At which thickness of a film with (11-20) faces does TaNbC2 (R-3m) reach a surface energy of 2.81 J/m², within 0.01 J/m²? We determine this by PET-OMat-S calculations with UPET 0.3.1. The runs can only be carried out at the following settings: 4.8, 6.3, 7.9 and 9.5 Å.

The starting point is 4.8 Å, with a result of 2.97 J/m². Because the opening run was made at an extreme setting and already gave a value that is too high, the search can only move in one direction. We continue with 7.9 Å, which yields 2.84 J/m². The last change helped but did not go far enough. Going on to 9.5 Å gives 2.81 J/m². The result is within the tolerance, which completes the search. In total we made three runs.